The question was which of 11 crystals that contain aluminium had a band gap of 2.361 eV, within 0.100 eV. We calculated the band gap one candidate at a time, with PBEsol in SIESTA 5.4.2.

Earlier calculations had already given us the formation energy of all the candidates. They are listed here.

```
candidate            formation energy (eV/atom)
ScAlCdPt (F-43m)                          -0.58
AlGaBP3 (Imm2)                            -0.28
Al5Cu4Ag (Cm)                             -0.16
Mn2AlCo4Ge (P4/mmm)                       -0.31
AlIn3N4 (Pmmm)                            -0.29
ScAl5N6 (C2/m)                            -1.67
Al3BN4 (Pm)                               -1.45
Ta5AlC6 (P-3m1)                           -0.56
MgZnAl4S8 (F-43m)                         -1.28
HfAlC2 (P4/mmm)                           -0.12
Al2SbP (Ima2)                             -0.27
```

Among crystals that contain aluminium, earlier results showed a higher formation energy mostly going with a smaller band gap, and that guided which candidate we picked.

We picked Al3BN4 to start with, and it came out at 4.217 eV. That was too high, so the next crystal had a higher formation energy. It was ScAlCdPt, with -0.58 eV/atom, and it gave 0.000 eV. That was too low, so the next crystal had a lower formation energy. It was MgZnAl4S8, with -1.28 eV/atom, and it gave 2.425 eV. That result met the target, and we were done after three runs.